Which strain along [001] under uniaxial stress gives TaMo3S8 (Imm2) the transverse strain we want

At what strain along [001] under uniaxial stress does the transverse strain of TaMo3S8 (Imm2) come to −0.10 % (within 0.02 %)? To find out, we ran PBE+D3(BJ) calculations in VASP 6.6.1. Only a fixed set of settings is available for runs, namely -1, -0.5, +0.5 and +1 %.

Starting at +1 %, we get −0.17 %. Running −0.5 % next gives 0.09 %. The choice of side comes from the fact that a crystal that is stretched in one direction usually shrinks across it, and the value before it was too low. A linear estimate based on the last two runs lands at about +0.60 %. The run at the nearest setting, +0.5 %, gives −0.09 %. This falls inside the tolerance, so the search is finished.